# MoN (NiAs type): finding the share of Mo replaced by Nb that gives a chosen density

The task is to find the share of Mo replaced by Nb that gives MoN (NiAs type) a density of 8.220 g/cm³, to within 0.050 g/cm³. The density is calculated with r2SCAN in the unnamed code. The settings open to calculation are 0, 33.3, 50, 83.3 and 100 %.

We begin at 83.3 %. The result is 8.353 g/cm³. The value exceeds the target. To learn the direction, we try 33.3 %, which gives 8.828 g/cm³. A straight line through the last two runs reaches the target at about 97 %. The nearest available setting is 100 %, and it gives 8.190 g/cm³. This lies within the tolerance. The search ends here.